Target: a volume per atom of 10.80 Å³ for ScGaO3 (R32), within 0.03 Å³. Setting varied: biaxial strain in the (0001) plane. Method: r2SCAN in the unnamed plane-wave code. Keep in mind that the calculations are available at -2.4, -1.2, 0, +1.2 and +2.4 % and at no other settings.

Run 1 is at -1.2 % and yields 10.52 Å³.

At this point the result is too low. It is known that stretching a crystal usually gives it more volume. Following that, the next run uses +1.2 %, and the value there is 10.81 Å³.

That result is close enough to the target, and the search ends.